# Progress on matching a set band gap among crystals that contain scandium

We set out to find which of 8 crystals that contain scandium has a band gap of 1.0 eV, within 0.1 eV, calculating the band gap with LDA in VASP for one candidate at a time. The structures used here were relaxed beforehand with PBE+D3(BJ). We started from the known mean atomic mass of all candidates, given in the table below.

| candidate | mean atomic mass (u) |
|---|---|
| ScVSe2S2 (P3m1) | 53 |
| Sc2Bi2As3I3 (C2/m) | 111 |
| Sc2SeS2 (P-3m1) | 47 |
| Sc3BiTe5Se (Cm) | 106 |
| LiScS2 (P3m1) | 29 |
| ScTaSb2Cl2 (P2/m) | 90 |
| ScInSe3 (P3m1) | 79 |
| ScSb3Te4Se2 (Pm) | 108 |

Earlier results for crystals that contain scandium show that those with a higher mean atomic mass mostly have a smaller band gap, and this was used to guide the choice of candidates. For Sc2Bi2As3I3, the first candidate, the band gap turned out to be 0.0 eV. The result was too low. We therefore chose a candidate with a lower mean atomic mass, Sc2SeS2 with 47 u, and obtained 1.0 eV. That matches the target of 1.0 eV, and the search was complete.